## Adjustment of biaxial strain in the (100) plane to reach a target mean nearest-neighbour distance in Rb3NbO8 (I-42m)

For Rb3NbO8 (I-42m), the biaxial strain in the (100) plane is sought at which the mean nearest-neighbour distance equals 1.8648 Å within a tolerance of 0.0007 Å. The mean nearest-neighbour distance is calculated with r2SCAN using VASP. Calculations are available only at -1.5, -1, -0.5 and 0 %.

A first calculation at 0 % yields 1.8706 Å. Because stretching a crystal usually moves its atoms apart, a value that is too high points to -0.5 % as the next setting. This run gives 1.8670 Å.

A straight line through the two most recent results suggests the target near -0.81 %. The closest available setting is at -1 %, and there the value is 1.8634 Å. Although 1.8648 Å lies between the results for -1 % and -0.5 %, which are adjacent among the available settings, both results lie outside the tolerance. The best available setting is therefore -1 %, with 1.8634 Å. Linear interpolation between the two gives approximately -0.81 % as the point where the target would be met.